Matching a target change in volume per atom in Si (diamond) through the pressure

The question is at which pressure the change in volume per atom of Si (diamond) reaches -4.9 %, within 0.3 %. I answered it with calculations using spline MEAM in LAMMPS. As for the grid, it covers 1.5, 3, 4.5 and 6 GPa and nothing in between, since no other settings could be run.

I began at 3 GPa and got -3.2 %. That is too high, and one run doesn't show which way to go, so the second run is at 6 GPa. It gives -6.7 %. Linearly, the last two runs point to about 4.5 GPa. I used 4.5 GPa, the nearest setting, and got -4.9 %. That matches -4.9 % within tolerance, so the search is done.

Here are all the runs described above, in the order I made them:

```
pressure (GPa)  change in volume (%)
3                               -3.2
6                               -6.7
4.5                             -4.9
```